The search covers 16 point defects in crystals that contain carbon and looks for a change in volume per atom of 12.06 % ± 0.50 %. Each candidate gets its own r2SCAN calculation in VASP. Each candidate already has a calculated distance to the site's neighbours. The values are these:

| candidate | crystal structure | defect | mean distance to neighbours (Å) |
|---|---|---|---|
| ZrTiCN | P4mm | Cl-doped, cell of 32 atoms | 2.4774 |
| Ti8CN3 | P-4m2 | B-doped, cell of 24 atoms | 2.1388 |
| WSiC2 | P6_3mc | 25% Bi | 2.5192 |
| HfTiCN | R3m | Zr-doped, cell of 28 atoms | 2.2752 |
| Hf2CN | P4/mmm | H-doped, cell of 32 atoms | 2.3750 |
| Si4GeSn2C5 | Pm | Al-doped, cell of 24 atoms | 2.1278 |
| Y2H2C | P-3m1 | B-doped, cell of 30 atoms | 2.6007 |
| ZrC | rock salt | Bi-doped, cell of 32 atoms | 2.4695 |
| SiC | Pm | N-doped, cell of 24 atoms | 2.2721 |
| ZrNb3C4 | R-3m | 25% P | 2.6194 |
| Ti2Ta2NbC5 | R3m | 20% N | 2.2466 |
| CaH2CClO3 | C2/m | Se-doped, cell of 32 atoms | 2.2463 |
| Y8C3N | R-3m | 12.5% Hf | 2.1971 |
| ZrNb3Si2C6 | P3m1 | N-doped, cell of 36 atoms | 2.0038 |
| Zr4MoC5 | R-3m | 20% Se | 2.8005 |
| TaNb5C6 | R32 | S-doped, cell of 24 atoms | 2.3483 |

Earlier results for point defects in crystals that contain carbon show a trend: the distances to the site's neighbours and changes in volume per atom mostly rise together. This trend steers the choice of the next candidate.

The candidate B-doped Y2H2C goes first and gives 1.42 %. The result stays under the target. The next candidate, Zr4MoC5 with 20% Se, has a larger distance to the site's neighbours (2.8005 Å) and gives 12.25 %. That is within the tolerance, so this crystal is the one sought. The search stops here.